A target density of states near the Fermi level among crystals that contain ruthenium

Target: a density of states near the Fermi level of 0.522 states/eV per atom, within 0.030 states/eV per atom, among 10 crystals that contain ruthenium. Each candidate is calculated in turn using PBEsol in VASP 6.6.1. Earlier calculations supply the mean nearest-neighbour distance for the candidates, tabulated here.

| candidate | mean nearest-neighbour distance (Å) |
|---|---|
| BaRu2PbO6 (I-42m) | 2.1200 |
| IrRuO4 (Cmmm) | 1.9464 |
| Ti3Ru5 (Im-3m) | 2.6308 |
| Al2CuPtRu2 (P-4m2) | 2.4651 |
| Nb2CuRu (P4mm) | 2.6463 |
| Ru2SiO (P-6m2) | 2.2993 |
| SrCaRuSnO6 (P4mm) | 2.1023 |
| CoAgRu (I4mm) | 2.4998 |
| HfRuSn2O6 (I4/m) | 2.0974 |
| NiIr2Ru (P3m1) | 2.5648 |

Earlier results suggest that, within crystals that contain ruthenium, the density of states near the Fermi level is mostly higher where the mean nearest-neighbour distance is larger. This informs the next choice.

The search starts with NiIr2Ru, which gives 1.199 states/eV per atom. As the value is above the target, HfRuSn2O6 is chosen next for its smaller mean nearest-neighbour distance of 2.0974 Å. It yields 0.365 states/eV per atom. By a linear estimate, the target corresponds to a mean nearest-neighbour distance of about 2.1854 Å. Of the remaining candidates, BaRu2PbO6 is closest at 2.1200 Å. Its result is 0.512 states/eV per atom. That matches the target of 0.522 states/eV per atom within the tolerance, so this is the crystal looked for, found after three runs.